Among 11 films with (11-20) faces, one with an electron affinity of 3.67 eV is sought. The tolerance is 0.05 eV. Candidates are calculated one after the other with PBEsol in Quantum ESPRESSO.

The band gap of every candidate is known from earlier calculations. It is listed below.

| candidate | crystal structure | film | band gap (eV) |
|---|---|---|---|
| Zn4CdSe5(11-20) | R3m | 6.1 Å | 1.795 |
| Ca3SeS2(11-20) | P-6m2 | 6.0 Å | 1.850 |
| Hg5Se2S3(11-20) | R3m | 4.2 Å | 1.257 |
| Al4GaSb4P(11-20) | R3m | 8.5 Å | 0.700 |
| Al2O3(11-20) | R3m | 9.0 Å | 3.337 |
| ZnCdO2(11-20) | P3m1 | 6.8 Å | 0.908 |
| KSn2AsBr2(11-20) | P-6m2 | 6.3 Å | 0.220 |
| CuAgBr2(11-20) | R3m | 4.1 Å | 1.377 |
| GaInN2(11-20) | R3m | 5.0 Å | 0.589 |
| Al5As3P2(11-20) | R3m | 7.9 Å | 1.108 |
| Ga2AsP(11-20) | P3m1 | 3.9 Å | 1.832 |

The candidates are films with (11-20) faces. For such films with (11-20) faces, earlier results link a larger band gap with a smaller electron affinity in most cases. The choice relies on this link. First candidate: ZnCdO2(11-20). The calculation gives 4.97 eV. The result is above the target. So a crystal with a larger band gap comes next: Al2O3(11-20), at 3.337 eV. It yields 3.40 eV. Too low. The next pick is Ca3SeS2(11-20), whose band gap is smaller, at 1.850 eV. The result is 2.53 eV. With Ca3SeS2(11-20), the result drifted away from the target. So the band gap is only a rough guide. The search goes on. Since the value is too low, a smaller band gap is needed. Al5As3P2(11-20) has 1.108 eV and gives 4.41 eV. The last two results suggest, on a straight line, a band gap of about 1.400 eV. The nearest candidate still open is CuAgBr2(11-20) (1.377 eV). Its result is 3.65 eV. This is the crystal sought. The search is complete.